**SiGe2Sn3 (Cm): finding the strain along [100] under uniaxial stress that gives a chosen density**

Which strain along [100] under uniaxial stress gives SiGe2Sn3 (Cm) a density of 5.311 g/cm³, within 0.004 g/cm³? To find out, we ran GFN1-xTB calculations in tblite at several settings. The calculations are restricted to the following settings: -3.6, -2.4, -1.2 and 0 %.

The initial setting is 0 %, and it gives 5.258 g/cm³.

With the value too low, the choice of the next setting follows from the fact that stretching a crystal usually lowers its density. Accordingly, -1.2 % is tried next, and it yields 5.284 g/cm³.

A straight line through the last two runs reaches the target at about -2.4 %. The nearest available setting is -2.4 %, which gives 5.311 g/cm³.

This is within the tolerance, and the search ends with three runs in total.